### Which thickness of a film with (10-10) faces gives AlAs (wurtzite) the wanted minimum direct gap

This section looks for the thickness of a film with (10-10) faces at which the minimum direct gap of AlAs (wurtzite) is 2.54 eV, within 0.04 eV. All runs use HSE06 in VASP 6.6.1. Structures used here come from an earlier relaxation with r2SCAN. The accessible settings are limited to 3.5, 6.9, 10.4 and 13.9 Å, and no intermediate values can be run.

At 10.4 Å, the first run gives 2.41 eV.

Since the value is too low and a single run gives no direction, a second run follows at 13.9 Å, giving 2.38 eV.

The last step went the wrong way, so the next run is at 6.9 Å, on the other side. It gives 2.52 eV.

This is within the tolerance of the target, and the search ends.